At which pressure does the lattice parameter c of YTaO4 (P-4m2) come to 5.411 Å, within 0.010 Å? This question is answered here with PBE calculations in the unnamed code. Only the settings 0, 3, 6 and 9 GPa were available for the runs.

Starting at 0 GPa, the calculation returns 5.438 Å. It is known that pressure usually shortens the lattice parameters. As the current value was too high, this pointed towards 3 GPa, and that run returned 5.388 Å. Neither 0 GPa nor 3 GPa meets the tolerance, although the target of 5.411 Å lies between their results and the two settings are neighbours. The closest result is 5.388 Å, from 3 GPa. Drawing a straight line between both results gives about 1.6 GPa for the target.